**Reaching a set volume per atom in HfSeS (P3m1) by changing the strain along [1-100] under uniaxial stress**

For HfSeS (P3m1), which strain along [1-100] under uniaxial stress brings the volume per atom to 22.96 Å³, within 0.02 Å³? We calculate it with PBE+D3(BJ), using VASP 6.6.1. Only -1.5, -0.75, 0, +0.75 and +1.5 % are possible settings for a run here.

We start at 0 % and get 22.86 Å³. The current value is too low, and stretching a crystal usually gives it more volume. So the next run uses +1.5 %. The result is 23.08 Å³.

Fit a straight line to the last two results and the target lands at roughly +0.68 %. At +0.75 %, the nearest setting, we get 22.97 Å³. The result matches 22.96 Å³ within the tolerance, which ends the search after three runs.